# Identification of a crystal with a prescribed ionisation energy among films with (110) faces

Among 12 films with (110) faces, a crystal with an ionisation energy of 6.99 eV within 0.10 eV is sought. The candidates are calculated one after another with HSE06@PBE in GPAW 26.7.0. Prior to these calculations, the structures were relaxed with PBE.

The band gap of each candidate, known from earlier calculations, is listed in the following table.

<table>
<tr><th>candidate</th><th>crystal structure</th><th>film</th><th>band gap (eV)</th></tr>
<tr><td>NaCl(110)</td><td>rock salt</td><td>6.0 Å</td><td>5.294</td></tr>
<tr><td>InSb(110)</td><td>–</td><td>9 Å, Sb at the surface</td><td>1.156</td></tr>
<tr><td>Si2N2O(110)</td><td>Cmc2_1</td><td>9.4 Å</td><td>5.075</td></tr>
<tr><td>Y2Si2SeO6(110)</td><td>–</td><td>11 Å, Se at the surface</td><td>5.030</td></tr>
<tr><td>SnPbO2(110)</td><td>Imma</td><td>3.9 Å</td><td>2.224</td></tr>
<tr><td>HfSnO4(110)</td><td>C2/m</td><td>11.3 Å</td><td>4.091</td></tr>
<tr><td>CaHF(110)</td><td>half-Heusler</td><td>11.6 Å</td><td>4.937</td></tr>
<tr><td>SiS2(110)</td><td>I-42d</td><td>10.0 Å</td><td>3.576</td></tr>
<tr><td>LiGaO2(110)</td><td>P4/mmm</td><td>6.4 Å</td><td>2.015</td></tr>
<tr><td>PtSnSe4(110)</td><td>Imma</td><td>10.9 Å</td><td>0.911</td></tr>
<tr><td>Li2BrCl(110)</td><td>P4/mmm</td><td>5.3 Å</td><td>6.457</td></tr>
<tr><td>Na2S(110)</td><td>antifluorite</td><td>7.0 Å</td><td>2.907</td></tr>
</table>

Among films with (110) faces, a larger band gap has been found in earlier results to go mostly with a higher ionisation energy, and the selection was guided accordingly.

For Li2BrCl(110), the first crystal calculated, the ionisation energy comes out as 7.88 eV.

The value is too high, and Si2N2O(110), having a smaller band gap of 5.075 eV, is therefore examined. It gives 7.68 eV.

To lower the result, a crystal with a smaller band gap is selected: HfSnO4(110) (4.091 eV). Its calculation yields 8.63 eV.

For HfSnO4(110), the result departs from the target rather than approaching it, which shows that the band gap does not fully determine the outcome. The search proceeds. To lower the result, a crystal with a smaller band gap is selected: LiGaO2(110) (2.015 eV). Its calculation yields 6.95 eV.

This crystal is therefore the one that was sought, and the search was concluded after four runs.